The aim is to find the strain along [0001] under uniaxial stress that brings the net spin moment per atom of VSn2 (P6_422) to 0.234 μB, with a tolerance of 0.005 μB. Runs were done with PBEsol in GPAW. It should be kept in mind that calculations are possible at 0, +1.2, +2.4 and +3.6 % and at no other settings.

At +1.2 %, a value of 0.177 μB is obtained.

Because the value lies below the target and the direction is unknown after one run, a run at +2.4 % followed. It gives 0.216 μB.

The direction was correct but the step was too short. At +3.6 %, further along, 0.237 μB is obtained.

The result is close enough to the target of 0.234 μB, and three runs were needed in total.